**Finding the pressure that gives ScPdSb (half-Heusler) a chosen density**

For ScPdSb (half-Heusler) we are looking for the pressure that gives a density of 7.325 g/cm³, with a tolerance of 0.020 g/cm³. The calculations use PBEsol in VASP. The list of possible settings is short: 0, 1.5, 3 and 6 GPa. Nothing outside that list can be run.

At 0 GPa, our first calculation comes out at 7.276 g/cm³. The value so far is too low. We know that pressure raises the density, so the next setting should be on the side this points to. That is 3 GPa, and it gives 7.462 g/cm³. The target lies between the results at 0 GPa and 3 GPa, so we try 1.5 GPa, which sits between them. It gives 7.371 g/cm³. There is no setting left to try. Between 0 GPa and 1.5 GPa, which are neighbours, the result passes 7.325 g/cm³, but both runs fall outside the tolerance. We report 1.5 GPa as the closest, with 7.371 g/cm³, and note that a straight line between the two results gives about 0.8 GPa.

The table below lists every run from this section, in the order we ran them.

```
pressure (GPa),density (g/cm³)
0,7.276
3,7.462
1.5,7.371
```